Which of 8 crystals that contain niobium has a density of 8.243 g/cm³, within 0.100 g/cm³? The density is calculated with PBE+D3(BJ) in GPAW for one candidate at a time.

Candidates, with mean atomic mass as already known:

```
candidate,structure,mean atomic mass (u)
NbBiC2,P3m1,81.5
NbPtSe3S,P3m1,92.8
NbReTe2S2,P-6m2,99.7
NbGaSe2S2,Pm,64.1
NbPtTe4,C2/m,133.1
Nb2ReWS8,P3m1,67.7
NbBr2Cl2,Cm,64.7
NbMoSe4,P2_1/m,84.1
```

The choice relies on earlier results for crystals that contain niobium: where the mean atomic mass is higher, the density is mostly higher.

The first candidate is NbMoSe4, with a density of 6.784 g/cm³. The value is too low. NbReTe2S2, with a higher mean atomic mass of 99.7 u, comes next and gives 8.347 g/cm³. From a straight line through the last two points, the target corresponds to a mean atomic mass of about 98.7 u. NbPtSe3S, at 92.8 u, comes nearest among those left and yields 7.557 g/cm³. No remaining candidate has a mean atomic mass between 92.8 u and 99.7 u, the range implied by the results so far and by the search rule. The search therefore ends without a match. Closest value: 8.347 g/cm³, for NbReTe2S2.